Question: at which biaxial strain in the (001) plane does the density of NiPtSi2 (P2_1) reach 9.125 g/cm³, within 0.004 g/cm³? Calculations with CHGNet 0.3.0 in the chgnet package answer it. Calculations can be done at 0, +1, +2 and +3 % and at no other settings.

Starting at 0 % gives 9.214 g/cm³. The current result is too high. This points to +2 %, because stretching a crystal usually lowers its density, and the run at +2 % gives 9.145 g/cm³. Drawing a straight line through the last two results puts the target near +2.6 %. The closest available setting is +3 %, which gives 9.125 g/cm³. The target, 9.125 g/cm³, is reached within tolerance, so the search ends here after three runs.